Out of 9 crystals of space group Imm2, one is sought whose net spin moment per atom equals 1.131 μB within 0.040 μB. The net spin moment per atom is computed candidate by candidate with PBEsol in VASP. For each candidate, earlier calculations provide the mean nearest-neighbour distance. They are summarised below.

| candidate | mean nearest-neighbour distance (Å) |
|---|---|
| YCr5Fe7 | 2.328 |
| Fe2CoNi | 2.434 |
| CuIrF8 | 1.841 |
| HfTiTaO6 | 2.106 |
| Fe3CoB4 | 1.950 |
| CoNiCu | 2.450 |
| MnCd2Te2Se | 2.671 |
| HfTaCrN3 | 2.119 |
| SrEuSi2Ge2 | 2.625 |

Earlier results for crystals of space group Imm2 show that a larger mean nearest-neighbour distance mostly goes with a larger net spin moment per atom. This trend guides the choice of candidates.

HfTaCrN3 is calculated first. The result is 0.322 μB. Since the result is too low, a candidate with a larger mean nearest-neighbour distance is chosen. SrEuSi2Ge2 has a mean nearest-neighbour distance of 2.625 Å and gives 1.130 μB. It meets the target of 1.131 μB within the tolerance. The search ends after two runs.